For Na2Se (antifluorite), the biaxial strain in the (001) plane is adjusted until the volume per atom comes to 26.3 Å³, within 0.1 Å³. The volume per atom is calculated with PBEsol in Quantum ESPRESSO. Runs are available only at 0, +1, +2 and +3 %.

Starting at 0 %, the calculation gives 26.0 Å³.
The last result was too low. The next setting was chosen on the side indicated by a known effect. That effect is that stretching a crystal usually gives it more volume. With +1 %, the value is 26.3 Å³.
With 26.3 Å³ at +1 %, the search ends. It needed two runs.